Among 10 crystals that contain carbon, the search is for a crystal with a minimum direct gap of 1.279 eV, allowing 0.070 eV. Each candidate's minimum direct gap is computed in turn with PBE+D3(BJ) in ABINIT. The table below lists the candidates together with their volume per atom, as obtained in earlier calculations.

```
candidate,structure,volume per atom (Å³)
Ge2CO2,I-4m2,12.19
SiC,P6_3/mmc,15.86
GeC7,P-43m,7.12
SnC7,P-43m,8.04
SiC,P6_3mc,10.28
SiC,zinc blende,10.28
CdSiCS,P3m1,15.43
SiC7,P-43m,6.82
GeC,P6_3/mmc,17.71
SiCO4,Cmmm,7.77
```

The choice of candidates is guided by a trend seen in earlier results for crystals that contain carbon, in which a larger volume per atom is mostly accompanied by a smaller minimum direct gap. The first calculation, for SnC7, yields 1.482 eV. Since the value is too high, the next candidate should have a larger volume per atom. SiC (P6_3mc), with 10.28 Å³, gives 3.133 eV. With SiC (P6_3mc), the value moved in the wrong direction, a reminder that the volume per atom is only a rough guide. The search proceeds. Since the value is too high, the next candidate should have a larger volume per atom. SiC (P6_3/mmc), with 15.86 Å³, gives 1.583 eV. Linear estimation gives a volume per atom of about 16.95 Å³ for the target. Among the candidates left, GeC lies nearest at 17.71 Å³, and its result is 1.317 eV. With this value close to 1.279 eV, the search has found its crystal after four runs.